# Screening films with (100) faces for a specified ionisation energy

Sought: one of 11 films with (100) faces with an ionisation energy of 3.583 eV, within 0.080 eV. Candidates are calculated one at a time with PBE in VASP 6.6.1. The mean nearest-neighbour distance of each candidate, known from earlier calculations, is listed below.

```
candidate       crystal structure                     film  mean nearest-neighbour distance (Å)
In3Sb2P(100)                I-4m2                    6.8 Å                                 2.73
In3SbAs2(100)                Imm2                    6.7 Å                                 2.71
YTaO4(100)                  I-4m2                    6.0 Å                                 1.98
AlGa2InO6(100)                  –  12 Å, In at the surface                                 1.88
TaNbO5(100)                Pmn2_1                    7.7 Å                                 1.87
Cd4HgS5(100)                I-4m2                    6.3 Å                                 2.51
Zn4CdSe5(100)               I-4m2                    8.2 Å                                 2.46
Si2CN4(100)                  Aea2                   13.8 Å                                 1.49
KMgSb(100)                 P4/nmm                    9.7 Å                                 3.08
AgInTe2(100)              P-42_1m                   11.0 Å                                 2.75
HfO2(100)                    C2/m                   18.9 Å                                 1.99
```

Earlier results for films with (100) faces show that a larger mean nearest-neighbour distance mostly goes with a lower ionisation energy. This guides the choice of candidates.

YTaO4(100) is calculated first and gives 5.574 eV. The value lies above the target, so KMgSb(100) is chosen for its larger mean nearest-neighbour distance, 3.08 Å. It yields 3.544 eV. The result is within the tolerance. This crystal is the one sought, found after two runs.